**Setting the band gap of LuAlO3 (R3c) through the biaxial strain in the (0001) plane**

The biaxial strain in the (0001) plane is sought at which the band gap of LuAlO3 (R3c) reaches 5.003 eV, within 0.040 eV. This is answered by calculations with PBEsol in CP2K. Available settings: -0.8, 0, +0.8 and +1.6 %. No other settings can be run.

The starting point is 0 %. There, 5.106 eV is found. This result is too high. To find the direction, a second run is needed. At +0.8 %, it gives 4.929 eV. The target of 5.003 eV is bracketed by 0 % and +0.8 %. These settings are neighbours, so nothing lies between them. Neither result is within the tolerance. +0.8 % gives the closest value, 4.929 eV. The estimate from a straight line between the two is about +0.47 %.